The question is which of 16 crystals that contain cobalt has a formation energy of -1.842 eV/atom, within 0.100 eV/atom. The formation energy is calculated for one candidate at a time with PBE+U in VASP 6.6.1. The mean atomic mass is already known for every candidate, as listed below.

| candidate | structure | mean atomic mass (u) |
|---|---|---|
| Sr4Co2O7 | Cmce | 45 |
| CoCuAgF6 | P4_2nm | 38 |
| YCoGe2O7 | Cmme | 37 |
| Co5BiO8 | R-3m | 45 |
| Rb2CrCo3F12 | C2/m | 35 |
| Eu3CoSi2Ge | C2/m | 92 |
| VCo6O8 | R-3m | 36 |
| Sr2CaCo2O5 | C2/c | 41 |
| Ca3CoIrO6 | C2/c | 42 |
| Gd2Co3Sn5 | Ibam | 108 |
| Eu8Al3Co | P6_3mc | 113 |
| Li3Mn2CoO6 | P1 | 24 |
| Ca2AlCoO5 | Ima2 | 27 |
| Na2CaCo2F8 | R-3m | 27 |
| KMnCoO4 | Pmmn | 31 |
| Gd5Tl3Co | P6_3/mcm | 162 |

Among crystals that contain cobalt, the earlier results show a trend: a higher mean atomic mass mostly comes with a higher formation energy. This tells us where to look.

First up is Co5BiO8, and its formation energy is -1.331 eV/atom. This is too high. Going to a lower mean atomic mass leads to Li3Mn2CoO6, at 24 u, which gives -2.017 eV/atom. That is too low, so the next candidate should have a higher mean atomic mass: KMnCoO4, with 31 u. It gives -1.792 eV/atom. With this result the crystal counts as a match for -1.842 eV/atom, and no further candidates need to be checked.